I am searching for the biaxial strain in the (010) plane that brings the volume per atom of YAl2GaN4 (Cmmm) to 10.717 Å³, within 0.030 Å³. Each run is a PET-OMAD-S calculation in UPET 0.3.1. I can only run the calculations at 0, +1.5, +3 and +4.5 %.

Starting at 0 %, I get 10.208 Å³. So far the result is too low. I know that stretching a crystal usually gives it more volume, so the next setting to try was +1.5 %. It gave 10.358 Å³. The last two runs, joined by a straight line, point to about +5.1 %. The closest I can take is +4.5 %, which gives 10.721 Å³. This is within tolerance, so the search ends after three runs.